Which strain along [100] under uniaxial stress gives CoW2B2 (Immm) the volume per atom I want

To find the strain along [100] under uniaxial stress at which the volume per atom of CoW2B2 (Immm) comes to 10.13 Å³, give or take 0.01 Å³, I did a series of PET-OMAD-S runs in UPET 0.3.1. I have -1, -0.5, 0, +0.5 and +1 % to choose from when setting up runs, and nothing in between.

First run: 0 %, result 10.09 Å³. The result so far is too low. Since stretching a crystal usually gives it more volume, I moved to +0.5 %, which gives 10.11 Å³.

Drawing a straight line through the last two results puts the target near +1.00 %. So next is +1 %, giving 10.13 Å³. That is close enough to 10.13 Å³, so I ended the search here.

For reference, I have collected all of these runs below in the order I ran them.

```
strain (%)  volume per atom (Å³)
0                          10.09
0.5                        10.11
1                          10.13
```